Using HISS in the unnamed code, we look for the strain along [001] under uniaxial stress that brings the band gap of BN (zinc blende) to 6.388 eV, within 0.020 eV. Any answer must be taken from the settings that can actually be run, which are 0, +1.2, +2.4 and +3.6 %.

At 0 %, the first value obtained is 6.690 eV. With the first run at the end of the available range and its result too high, the search can only move one way. Next is +1.2 %, which gives 6.543 eV. A linear estimate from the last two runs gives about +2.5 %. The nearest setting we can use is +2.4 %, and it yields 6.402 eV. The result lies within the tolerance, which ends the search after three runs.